# Selecting from crystals of two elements by density

This example searches 12 crystals of two elements for a density of 19.2 g/cm³, within 0.4 g/cm³. Using CP2K 2026.2 with PBE, we calculate the candidates one by one.

We start from the mean atomic mass, which is known for all candidates. It is listed here:

```
candidate    structure  mean atomic mass (u)
Ge7Pb             P3m1                 89.45
WP2           P6_3/mmc                 81.93
La2O3           P6/mmm                 65.16
TaCo3       Cu3Au type                 89.44
CuSe       zinc blende                 71.26
InN            WC type                 64.41
OsMo3            Pm-3n                119.52
TiSi2             Immm                 34.68
TiMo         CsCl type                 71.91
ScAu2           I4/mmm                146.30
CaPt5           P6/mmm                169.25
ReW7             P-4m2                184.14
```

For crystals of two elements, a higher mean atomic mass has mostly gone together with a higher density in earlier results. We use this to decide which candidate to try. The first candidate is TiMo, with a density of 7.5 g/cm³. Below the target: a higher mean atomic mass is needed, and ReW7, at 184.14 u, gives 18.9 g/cm³. This matches the target within the tolerance, so this crystal is the one we were looking for.